# Which of the crystals of three elements has the wanted formation energy

The task is to find which of 10 crystals of three elements has a formation energy of −0.41 eV/atom, give or take 0.07 eV/atom. Each candidate is calculated in turn with PBE, using the unnamed code.

Here is the mean nearest-neighbour distance for each candidate, as found in earlier calculations.

```
candidate  structure  mean nearest-neighbour distance (Å)
Al2Cd3Pd3       Pmm2                                 2.79
YTaO4          P-4m2                                 2.10
MgZn2O3         Pmm2                                 1.99
FeCoPd2        F-43m                                 2.62
ZnNiO2            P1                                 1.97
GaBP2           P3m1                                 2.09
GaInO3           R32                                 2.05
V2In4O7        P-3m1                                 2.00
MnFeCo6        Fm-3m                                 2.51
Ta3Mo5Si8       Pmm2                                 2.56
```

Previous results for crystals of three elements point to a pattern. Those with a larger mean nearest-neighbour distance tend to have a higher formation energy, and this pattern steers the search.

1. We start with GaBP2. Its formation energy is −0.14 eV/atom.
2. To bring the value down toward the target, we take V2In4O7, with a smaller mean nearest-neighbour distance of 2.00 Å. Its result is −1.69 eV/atom.
3. A straight line through the last two results puts the target at a mean nearest-neighbour distance of about 2.07 Å. Of the candidates left, GaInO3 comes nearest (2.05 Å), and it gives −1.62 eV/atom.

After three runs, the search comes up empty. The results point to a mean nearest-neighbour distance somewhere between 2.05 Å and 2.09 Å for the wanted crystal, but no remaining candidate has one there. The nearest was GaBP2, at −0.14 eV/atom.